Here the task is to find which biaxial strain in the (100) plane gives VO2 (C2/m) a mean nearest-neighbour distance of 1.8249 Å, within 0.0009 Å, and PBE calculations in the unnamed plane-wave code do the work. Keep in mind, though, that runs are possible at -1, 0, +1 and +2 % and nowhere in between.

We start at 0 %, which gives 1.8111 Å. What we have so far is too low. Physics helps here: stretching a crystal usually moves its atoms apart. Following that, the next setting is +2 %, and it gives 1.8251 Å. This lands close enough to 1.8249 Å, so we are done after two runs.